Dependence of the mean nearest-neighbour distance of BaSrTi2O6 (Fm-3m) on the biaxial strain in the (001) plane

For BaSrTi2O6 (Fm-3m), the biaxial strain in the (001) plane is varied until the calculated mean nearest-neighbour distance equals 2.145 Å within 0.001 Å. All runs use PBE in VASP 6.6.1. Calculations are available only at the settings -0.75, 0, +0.75 and +1.5 %.

Starting at +0.75 %, the calculation produces 2.159 Å. It is established that stretching a crystal usually moves its atoms apart. Since the value so far is too high, the search moved to 0 %, where the calculation gave 2.156 Å. The value moved toward the target without reaching it. Continuing in the same direction, a run at -0.75 % gives 2.145 Å. This meets the target of 2.145 Å within the tolerance, and the search concludes after three runs.